Candidate by candidate, LDA calculations in SIESTA 5.4.2 test 8 crystals of space group Immm for a maximum atomic spin moment within 0.100 μB of 0.556 μB. The atomic positions and cell shapes are relaxed beforehand with PBEsol. The following table collects the density of states near the Fermi level of each candidate, as known from earlier calculations.

| candidate | DOS within 0.2 eV of the Fermi level (states/eV per atom) |
|---|---|
| Zr2VN3 | 0.56 |
| VCo2 | 1.50 |
| MnFeNi5Pt | 0.84 |
| Co2Ni3 | 1.23 |
| Sr3Fe2O5 | 0.49 |
| CrGe2Se3 | 0.26 |
| Mn2ZnS3 | 0.56 |
| Fe2MoB4 | 0.56 |

For crystals of space group Immm, earlier results link the two properties in opposite directions: where the density of states near the Fermi level is higher, the maximum atomic spin moment is mostly smaller. That pattern steers the search.

First up is CrGe2Se3, yielding 3.824 μB. To bring the value down, we try Co2Ni3, with a density of states near the Fermi level of 1.23 states/eV per atom, which is higher. It returns 1.551 μB. Too high. We turn to VCo2, whose density of states near the Fermi level is higher at 1.50 states/eV per atom, and obtain 0.590 μB. This is the crystal the search is after, found after three runs.